The task: find, among 8 films with (010) faces, a crystal whose electron affinity comes within 0.070 eV of 2.780 eV. VASP computes one candidate after the other with rVV10. Before these calculations, PBE relaxes the crystal structures. Earlier work has calculated the band gap for all candidates. The table lists them.

| candidate | crystal structure | film | band gap (eV) |
|---|---|---|---|
| Sc2GeTe3Se(010) | Imm2 | 8.8 Å | 0.51 |
| YScInN3(010) | Imm2 | 9.5 Å | 1.27 |
| SiGe(010) | Pmm2 | 13.9 Å, H-capped | 0.95 |
| BiSb(010) | P2_1/m | 6.7 Å | 0.19 |
| PbF2(010) | Pnma | 7.8 Å | 4.24 |
| Si2GeN4(010) | P2_1/m | 7.5 Å | 0.89 |
| BaS2(010) | C2/c | 9.6 Å | 1.70 |
| Y2Sc3AlN6(010) | C2/m | 14.6 Å | 0.47 |

Among films with (010) faces, a larger band gap mostly goes with a smaller electron affinity, according to earlier results. The search uses this to pick its next candidate.

The first candidate is SiGe(010), and its electron affinity comes out at 3.677 eV. Too high. We turn to YScInN3(010), whose band gap is larger at 1.27 eV, and obtain 2.859 eV. The last two results, joined by a straight line, suggest a band gap of about 1.30 eV. Among those left, BaS2(010) (1.70 eV) fits best. Its result is 2.830 eV. The result meets the target of 2.780 eV, so this crystal is the answer.